# Progress on finding the strain along [110] under uniaxial stress that gives Mg2SeS (P4/mmm) the wanted uniaxial stress

We have been determining, by calculation with r2SCAN in VASP, which strain along [110] under uniaxial stress gives Mg2SeS (P4/mmm) a uniaxial stress of 1.263 GPa to within 0.200 GPa. Only the settings -1.5, -0.75, +0.75 and +1.5 % were available for runs, and no values between them have been computed.

A first run at +0.75 % yielded 0.855 GPa.

Since more stretching needs more tensile stress, and the value found so far was too low, the search shifted to +1.5 %, where the result was 1.637 GPa. The search ended without a setting that meets the tolerance. The target of 1.263 GPa lies between the results for the neighbouring settings +0.75 % and +1.5 %, but neither comes close enough, and the nearer of the two is +1.5 % with 1.637 GPa. A straight line between the two results reaches the target at about +1.14 %.